Among crystals of space group P1, a crystal with the wanted density

Among 12 crystals of space group P1, the aim is to find a crystal with a density of 8.4 g/cm³, within 0.1 g/cm³. The calculations use r2SCAN in the unnamed plane-wave code and treat one candidate at a time. The table below gives the known mean atomic mass of each candidate.

| candidate | mean atomic mass (u) |
|---|---|
| ZnS | 48.72 |
| Ti3SiO8 | 24.97 |
| TiH | 24.44 |
| GaN | 41.87 |
| GePS4 | 38.64 |
| SiC | 20.05 |
| H3F2 | 8.20 |
| HgTe | 164.09 |
| AlN | 20.49 |
| C | 12.01 |
| ScAl3N4 | 22.74 |
| Al2InN3 | 35.13 |

Earlier results for crystals of space group P1 show that those with a higher mean atomic mass mostly have a higher density. This guides the choice of the next candidate.

The first candidate is ZnS, and its density comes out as 4.1 g/cm³. The result is too low. Turning to a higher mean atomic mass, the next candidate is HgTe (164.09 u), which gives 8.4 g/cm³. This is the crystal sought, since its result meets the target of 8.4 g/cm³.